# Finding a target Debye temperature among crystals that contain iodine

My aim was to find a crystal among 8 crystals that contain iodine with a Debye temperature of 134 K, allowing a deviation of 3 K. Each candidate was calculated separately with PBE in GPAW 26.7.0. I started from earlier calculations of the mean nearest-neighbour distance, which I collected for all candidates in this table:

| candidate | mean nearest-neighbour distance (Å) |
|---|---|
| CaCdAsI (Pmm2) | 2.78 |
| Cs3IBr2 (P-6m2) | 3.75 |
| CuI (wurtzite) | 2.64 |
| Ag4I3Cl (Pm-3m) | 3.03 |
| Ca4CSI2 (C2/m) | 2.77 |
| RbPbI3 (cubic perovskite) | 3.46 |
| CsInI2 (P-3m1) | 3.66 |
| Cs2GePbI6 (P4/m) | 3.25 |

For crystals that contain iodine, earlier results suggest that the Debye temperature is mostly lower when the mean nearest-neighbour distance is larger. I used this rule to pick candidates.

The first candidate I calculated was CuI, and its Debye temperature came out as 175 K. Since the result was above the target, I moved to a larger mean nearest-neighbour distance and tried Ag4I3Cl (3.03 Å), which gave 140 K. To bring the result down, I went to Cs2GePbI6, which has a larger mean nearest-neighbour distance (3.25 Å). Its result was 117 K. In the end, the search gave no crystal in the range I needed. My results and the search rule placed the wanted mean nearest-neighbour distance between 3.03 Å and 3.25 Å, and none of the candidates still open to me has a value there. The nearest result I obtained belongs to Ag4I3Cl, with 140 K.